# Finding the strain along [111] under uniaxial stress for a target density in Ba2ZrSnO6 (Fm-3m)

At which strain along [111] under uniaxial stress does the density of Ba2ZrSnO6 (Fm-3m) come to 6.675 g/cm³, within 0.005 g/cm³? This is answered with calculations in LAMMPS, using rigid-ion Morse. The available settings are limited to -1.5, -0.75, 0, +0.75 and +1.5 %.

We begin with a run at 0 %. This gives 6.697 g/cm³.

At this point the value is too high. The relevant fact is that stretching a crystal usually lowers its density. This points to +0.75 % as the next setting. The run gives 6.674 g/cm³.

That meets the target of 6.675 g/cm³. No further runs are needed.